### Matching a required volume per atom within crystals that contain zinc

The volume per atom is to be calculated, candidate by candidate, for 14 crystals that contain zinc until one matches 15.9 Å³ within 0.5 Å³. All runs use MACE-MPA-0 in MACE 0.3.16.

Known values of mean atomic mass for the candidates are as follows.

| candidate | structure | mean atomic mass (u) |
|---|---|---|
| Zn2GaAgO4 | P2/m | 46.5 |
| Mg2ZnO3 | Pmmm | 27.0 |
| CaZnO2 | Cmmm | 34.4 |
| ZrZnSeO2 | P4/mmm | 53.5 |
| MgZnGeSnO6 | R3 | 37.7 |
| ZnCoCu4Pb2Se8 | Amm2 | 89.0 |
| ZnNi2Ge | Heusler | 63.8 |
| ZnFe6HgC2 | Fm-3m | 62.5 |
| CaZnAl8Co2 | Cmmm | 36.6 |
| MgZnCd2SO3 | Pm | 49.3 |
| Cs4ZnAsP | R3m | 100.4 |
| ZnCdCu2O4 | Cm | 46.1 |
| Mg2ZnCdO4 | Imm2 | 36.3 |
| Zn2SeS | R-3m | 60.4 |

Earlier results for crystals that contain zinc show that a higher mean atomic mass mostly goes with a larger volume per atom, which guides the choice of candidates. The first candidate is Cs4ZnAsP, with a volume per atom of 44.9 Å³. The result exceeds the target. We turn to CaZnO2, whose mean atomic mass is lower at 34.4 u, and obtain 15.7 Å³. With the target of 15.9 Å³ met, this crystal is the one sought, found after two runs.